Take 12 crystals of three elements. We're looking for an effective electron mass of 1.141 mₑ, to within 0.060 mₑ. We compute one candidate at a time, with PBEsol+U in SIESTA. One thing to know: the crystal structures came from an earlier relaxation with r2SCAN.

Earlier calculations gave the band gap for every candidate. The table lists them.

<table>
<tr><th>candidate</th><th>structure</th><th>band gap (eV)</th></tr>
<tr><td>HfTiS4</td><td>P2_1/m</td><td>0.8</td></tr>
<tr><td>CoRh2O4</td><td>spinel</td><td>0.7</td></tr>
<tr><td>Ca3Mn2O8</td><td>R-3m</td><td>1.4</td></tr>
<tr><td>CaCrO4</td><td>I4_1/amd</td><td>2.4</td></tr>
<tr><td>TiSiO4</td><td>P2</td><td>3.8</td></tr>
<tr><td>CaMoO4</td><td>I4_1/amd</td><td>3.7</td></tr>
<tr><td>Sr3Mn2O8</td><td>R-3m</td><td>1.6</td></tr>
<tr><td>MgTiO3</td><td>R3c</td><td>3.8</td></tr>
<tr><td>HfTiSe4</td><td>P2_1/m</td><td>0.6</td></tr>
<tr><td>CsNiF3</td><td>cubic perovskite</td><td>3.8</td></tr>
<tr><td>GeSnO4</td><td>F-43m</td><td>1.8</td></tr>
<tr><td>SiGeO4</td><td>F-43m</td><td>4.4</td></tr>
</table>

For crystals of three elements, a larger band gap mostly goes with a larger effective electron mass. That is what earlier results show. So it guides our choice.

First candidate: CoRh2O4. Result: 0.462 mₑ. The value is too low, so we move to a larger band gap. We take GeSnO4 (1.8 eV) and get 0.280 mₑ. The rule of thumb didn't hold for GeSnO4. Its result is further from the target. The band gap alone doesn't decide it. We carry on. To bring the value up, I picked CaMoO4, with a larger band gap (3.7 eV), and got 1.125 mₑ. That matches 1.141 mₑ. This is the one. It took three runs.